This section searches 9 crystals that contain arsenic for one with a minimum optical phonon frequency of 41.33 cm⁻¹ within 2.00 cm⁻¹. Each candidate's minimum optical phonon frequency is calculated in turn with PET-OMat-S, using UPET 0.3.1. Earlier calculations give the following values of bulk modulus for the candidates.

```json
[
  {"candidate": "GaAs", "structure": "Pa-3", "bulk modulus (GPa)": 56.1},
  {"candidate": "AlBAsN", "structure": "R3m", "bulk modulus (GPa)": 142.2},
  {"candidate": "TiAlPdAs", "structure": "Pmn2_1", "bulk modulus (GPa)": 105.0},
  {"candidate": "In2WMoAs2", "structure": "C2/m", "bulk modulus (GPa)": 97.7},
  {"candidate": "Ga2BSb2As", "structure": "Imm2", "bulk modulus (GPa)": 60.3},
  {"candidate": "CdPbAsP", "structure": "Cc", "bulk modulus (GPa)": 44.7},
  {"candidate": "In7As6P", "structure": "R3", "bulk modulus (GPa)": 49.2},
  {"candidate": "CuAgAs2Te2", "structure": "Pmn2_1", "bulk modulus (GPa)": 46.9},
  {"candidate": "GaIn2SbAs2", "structure": "I-4m2", "bulk modulus (GPa)": 46.8}
]
```

For crystals that contain arsenic, previous results indicate that the minimum optical phonon frequency is mostly higher where the bulk modulus is higher, and the search makes use of this. AlBAsN is taken first, and its minimum optical phonon frequency is 153.49 cm⁻¹. Since the result is above the target, CdPbAsP is chosen next for its lower bulk modulus of 44.7 GPa. Its result is 41.13 cm⁻¹. The result is within tolerance of the target, which identifies this as the crystal sought.